Crystals that contain aluminium screened for a target elastic constant C13

We search 9 crystals that contain aluminium for one whose elastic constant C13 equals 42 GPa within 2 GPa. Each candidate requires a calculation with PET-OMAD-S+D3(BJ), carried out in UPET. Earlier calculations give the formation energy for each candidate, as shown below.

```
candidate,formation energy (eV/atom)
YScAlN3 (P3m1),-1.766
Y2Al2Ga3N7 (R3m),-0.971
AlGa2As2P (P3m1),-0.327
Al5InP6 (P3m1),-0.439
Al7Sb2As5 (R3m),-0.239
Al4SbAs3 (R3m),-0.252
Al2Ga2Te2SeS (P3m1),-0.378
AlGa5As4P2 (R3),-0.309
GaAlSb2 (I-42d),-0.046
```

Earlier results for crystals that contain aluminium show that those with a higher formation energy mostly have a lower elastic constant C13. This guides the choice of the next candidate.

1. The search opens with Y2Al2Ga3N7. Its elastic constant C13 is 82 GPa.
2. Too high. We move to a higher formation energy and take GaAlSb2, whose formation energy is −0.046 eV/atom. The result is 43 GPa.

Since this is within the tolerance, this crystal is the one that was looked for.